Goal: a mean nearest-neighbour distance of 1.77 Å, within 0.03 Å, among 13 crystals of space group R3. The mean nearest-neighbour distance comes from PBEsol calculations in GPAW, one candidate at a time.

The following table gives the known mean atomic mass for every candidate.

```
candidate	mean atomic mass (u)
TiCd2SnO6	48.74
MnRu3Ge4	81.08
YSc3O6	31.98
Al2FeBiO6	41.48
Ru4Ge3C	79.27
MgHf2ZnO6	54.27
CsKPbH6O6	32.08
Co3NiSi4	43.48
VCr3Si4	39.91
FeNiBi2O6	62.85
Hf3Nb3SnSb	131.83
Si3Ge3N8	29.59
Si5Ge2PbC4	45.08
```

For crystals of space group R3, earlier results suggest that a higher mean atomic mass mostly goes with a larger mean nearest-neighbour distance, and the choice of candidates follows this.

Starting with FeNiBi2O6, the mean nearest-neighbour distance is 2.01 Å. The result is above the target. I turn to a crystal with a lower mean atomic mass, Co3NiSi4 (43.48 u), which gives 2.31 Å. The result for Co3NiSi4 moved away from the target, against the rule of thumb, so mean atomic mass is not all that matters. The search continues. Since the value is too high, a lower mean atomic mass is needed. Si3Ge3N8 has 29.59 u and gives 1.77 Å. That matches the target of 1.77 Å, and the search stops after three runs.